Which strain along [001] under uniaxial stress brings the mean nearest-neighbour distance of NbP (I4_1md) to 2.507 Å? We accept results within 0.001 Å. Each run is done with VASP at the LDA level. Runs are only possible at -2, -1, 0, +1 and +2 %.

We start at 0 %. The result is 2.516 Å. The last result is too high. The relevant physics is that stretching a crystal usually moves its atoms apart. -2 % lies on the side this suggests. Its result is 2.505 Å. The runs at -2 % and 0 % lie on either side of the target. A run at -1 %, between them, gives 2.511 Å. -2 % and -1 % are neighbours among the available settings. Their results bracket the target of 2.507 Å. Neither result is close enough. The better of the two is -2 %, which gives 2.505 Å. On a straight line between them, the target would sit at about -1.7 %.